At which biaxial strain in the (001) plane does the in-plane stress of KCoO2 (I-42d) come to -0.73 GPa, within 0.10 GPa? This is determined here with PET-OMat-S calculations carried out in UPET. Only the settings -1.5, -0.75, +0.75 and +1.5 % are available for the runs.

At +1.5 %, the first run gives a value of 1.22 GPa. So far the value is too high. Since more stretching needs more tensile stress, the next setting should lie on the side that corrects this, and +0.75 % was chosen. It gave 0.60 GPa.

By a linear estimate from the two most recent runs, the target lies at about -0.86 %. The calculation at the nearest available setting, -0.75 %, gives -0.34 GPa. The last two runs define a straight line that crosses the target at about -1.37 %. Of the available settings, -1.5 % is closest, and it yields -0.79 GPa. This is close enough to the target to end the search, which took four runs in total.

The table below lists all of the runs described above, in the order in which they were carried out.

| strain (%) | in-plane stress (GPa) |
|---|---|
| 1.5 | 1.22 |
| 0.75 | 0.60 |
| -0.75 | -0.34 |
| -1.5 | -0.79 |